For AlRh (CsCl type), the pressure was sought at which the volume per atom equalled 12.72 Å³ to within 0.03 Å³. All runs used PET-MAD-S 1.6 in UPET. The calculations could be set up at 0, 2.5, 5, 7.5 and 10 GPa and at no other settings.

At 10 GPa, the initial run yielded 12.57 Å³.
Because pressure lowers the volume per atom, and because the value so far was too low, the search continued with 5 GPa. This run gave 12.88 Å³.
A linear estimate from the last two results put the target at about 7.6 GPa. The run was made at 7.5 GPa, the closest setting, and gave 12.72 Å³.
That value lay within the tolerance, and the search was closed.